The task is to find the biaxial strain in the (010) plane at which Zn4S3O (Cm) has a band gap of 1.20 eV, to within 0.02 eV. Calculations with SCAN, run in VASP, are used for this. Before these calculations, the structures had been relaxed with a different method, PBEsol. The setting can take only the values -2.4, -1.2, 0, +1.2 and +2.4 %, and each run uses one of these.

A first calculation at 0 % gives 1.16 eV. With the value below the target and no trend yet known, the next run is at −1.2 %. It yields 1.21 eV. The target is reached within the tolerance after two runs, and the search ends here.